We search 11 crystals of space group P4/mmm for a density of states near the Fermi level of 0.46 states/eV per atom. The tolerance is 0.01 states/eV per atom. Candidates are calculated one at a time with optB88-vdW in CP2K. Each candidate's mean atomic mass is known in advance, as follows:

```
candidate,mean atomic mass (u)
ZnPtTeSe,116.8
ZrNbN2,53.0
HgPtTeSe,150.6
Sr2NbSnO6,48.3
CdSnS2,73.8
HfWCN,97.1
LiCuH2,18.1
AlGaCo2,53.6
NbIr,142.6
InTl2Bi3,191.8
CdPtTeSe,128.5
```

Earlier results on crystals of space group P4/mmm help here. Where the mean atomic mass is higher, the density of states near the Fermi level is mostly higher. The next candidate is chosen on this basis.

1. Starting with HfWCN, we obtain 0.52 states/eV per atom.
2. We are above the target. We pick a crystal with a lower mean atomic mass. That is AlGaCo2, with 53.6 u, and it gives 0.54 states/eV per atom.
3. The rule of thumb does not hold for AlGaCo2. Its result moved away from the target. Clearly, the mean atomic mass is not the only factor. We are above the target. We pick a crystal with a lower mean atomic mass. That is Sr2NbSnO6, with 48.3 u, and it gives 0.26 states/eV per atom.
4. The result is too low. ZrNbN2 has a higher mean atomic mass, namely 53.0 u. It comes out at 0.46 states/eV per atom.

This crystal is the one sought. The search took four runs.